Calculations with r2SCAN, run in the unnamed plane-wave code, are used to find the biaxial strain in the (10-10) plane that brings the maximum zone-centre phonon frequency without LO shift of RbLaS2 (R-3m) to 243 cm⁻¹, allowing 1 cm⁻¹ either way. The calculations can only be run at a fixed set of settings, however: -2.4, -1.2, 0, +1.2 and +2.4 %.

Starting at −2.4 %, we obtain 249 cm⁻¹. The search began at an extreme setting, and the result came out too high. That leaves settings on one side only. Trying −1.2 % next gives 246 cm⁻¹. The linear estimate from the two latest runs is about 0.0 %. Running at 0 %, the nearest possible setting, gives 243 cm⁻¹. That lies within the tolerance, and no further runs are needed.